**Search over share of Cd replaced by Mg for a target density in CdO (zinc blende)**

We look for the share of Cd replaced by Mg that gives CdO (zinc blende) a density of 6.524 g/cm³, to within 0.200 g/cm³, using PBEsol in VASP. The only settings we can calculate are 0, 25, 50, 75 and 100 %.

We start at 100 % and get 2.802 g/cm³. The first run uses a setting at the edge of the range and falls short. With settings left on one side only, the search moves to 75 %, which yields 4.013 g/cm³. From the last two runs a straight line gives roughly 23 %. We take 25 % as the nearest setting. Result: 5.860 g/cm³. A straight line through the last two runs reaches the target at about 7 %. The nearest available setting is 0 %, and it gives 6.532 g/cm³. This meets the target of 6.524 g/cm³, so no further runs are needed.